Problem: which of 9 films with (001) faces has an ionisation energy of 6.545 eV, within 0.100 eV? The ionisation energy is calculated with LDA in CP2K, one candidate at a time. The crystal structures were relaxed beforehand with another method, PBE. Given data: the band gap of every candidate, taken from earlier calculations.

| candidate | crystal structure | film | band gap (eV) |
|---|---|---|---|
| ZrTiO4(001) | P2/c | 10.3 Å | 2.2 |
| Si(001) | C2/m | 11.1 Å, H-capped | 1.1 |
| Si2Ge(001) | C2/m | 22.5 Å, H-capped | 0.5 |
| PbSeO3(001) | P2_1/m | 6.4 Å | 3.6 |
| Ti3S2O4(001) | – | 9 Å, S at the surface | 0.5 |
| CaZnF4(001) | I4_1/a | 8.4 Å | 4.8 |
| NaVO3(001) | C2/c | 8.4 Å | 2.8 |
| TiO2(001) | P2_1/c | 7.5 Å | 2.7 |
| MgTiO3(001) | C2/m | 5.9 Å | 3.3 |

Guide for the choice: in earlier results for films with (001) faces, the ionisation energy is mostly higher where the band gap is larger.

First comes CaZnF4(001). Its ionisation energy is 8.685 eV.

Too high. Next is TiO2(001), chosen for its smaller band gap of 2.7 eV, and it gives 7.955 eV.

Since the value is too high, the search moves to a smaller band gap. The choice is Si(001) (1.1 eV), which gives 4.957 eV.

By a linear estimate from the last two results, the target lies at a band gap near 1.9 eV. Closest among the rest is ZrTiO4(001), at 2.2 eV, which gives 6.490 eV.

This is the crystal that was looked for, so the search ends here.